Pressure required for a target isotopically pure lattice thermal conductivity at 300 K in CdSe (zinc blende)

Target: an isotopically pure lattice thermal conductivity at 300 K of 4.87 W/(m K) for CdSe (zinc blende), to within 0.30 W/(m K). Variable: pressure. Calculations: PBEsol, VASP 6.6.1. Calculations are available only at 0, 1.5, 3 and 4.5 GPa.

An initial calculation at 0 GPa gives 9.20 W/(m K). The value from the first run, taken at the outermost setting, was too high. This left one side of the range open, and 1.5 GPa was tried next, with the result 7.38 W/(m K).

A straight line through the last two results puts the target near 3.6 GPa. At 3 GPa, the nearest setting available, the value is 5.05 W/(m K). This satisfies the tolerance for the target value 4.87 W/(m K), and the search ends after three runs.